Calculations with r2SCAN, carried out in VASP, are used to find the strain along [001] under uniaxial stress that brings the uniaxial stress of Ni4SiGe3 (Pmn2_1) to −4.3 GPa, within 0.4 GPa. Calculations are available only at the following settings: -3, -1.5, +1.5 and +3 %.

A first calculation at +3 % returns 3.0 GPa. At this point the value is too high. From physics, more stretching needs more tensile stress, so +1.5 % comes next, with a result of 1.7 GPa. Moving further in the same direction, to −1.5 %, gives −1.9 GPa. The last two runs, joined by a straight line, point to roughly −3.5 %. −3 % is the closest setting available and yields −4.1 GPa. That result meets the target of −4.3 GPa within the tolerance, so no further runs are needed.